The question addressed was at what biaxial strain in the (0001) plane the band gap of W3MoSe7S (P3m1) would be 0.838 eV, with a tolerance of 0.020 eV. It was answered by a series of r2SCAN+rVV10 calculations in VASP 6.6.1. Structural relaxation had been carried out separately, with rev-vdW-DF2, prior to these calculations. Runs were possible only at the following settings: -1, 0, +1 and +2 %.

At +2 %, the initial calculation yielded 0.644 eV. Because the opening run sat at an extreme of the range and its result fell short of the target, the search continued from the one side left open. Setting +1 % was tried next and yielded 0.835 eV. This met the target of 0.838 eV within the tolerance, and no further runs were made.